## Selecting a crystal from crystals of space group F222 that contain silicon by its shear modulus

The question in this part is which of 8 crystals of space group F222 that contain silicon has a shear modulus of 105 GPa, within 2 GPa, where the shear modulus is calculated for one candidate at a time with MACE-MPA-0 in MACE. The following table summarises the volume per atom of each candidate as known from earlier calculations.

| candidate | volume per atom (Å³) |
|---|---|
| ScVSi4 | 14.237 |
| TiNbSi4 | 14.496 |
| HfTiSi2Ge2 | 16.046 |
| VWSi4 | 13.083 |
| TiNbSi2Ge2 | 15.301 |
| TiWSi4 | 13.676 |
| TiTaSi2Ge2 | 15.225 |
| HfWSi4 | 14.769 |

Earlier results for crystals of space group F222 that contain silicon show that those with a larger volume per atom mostly have a lower shear modulus, and this trend was used to guide the choice of candidates.

The search begins with TiWSi4, for which the calculation gives 144 GPa.

As this is too high, a crystal with a larger volume per atom was needed, so TiTaSi2Ge2 (volume per atom of 15.225 Å³) came next and gave 118 GPa.

A linear estimate from the last two results places the target near a volume per atom of 15.999 Å³. Among the candidates left, HfTiSi2Ge2 is closest at 16.046 Å³, and its result is 90 GPa.

From a linear estimate based on the last two results, the target lies at a volume per atom of about 15.606 Å³. I therefore chose TiNbSi2Ge2, the nearest remaining candidate with 15.301 Å³, which gives 117 GPa.

Because none of the untried candidates has a volume per atom between 15.301 Å³ and 16.046 Å³, which is where the results and the search rule place the wanted crystal, we stopped after four runs. The closest value belonged to TiNbSi2Ge2, namely 117 GPa.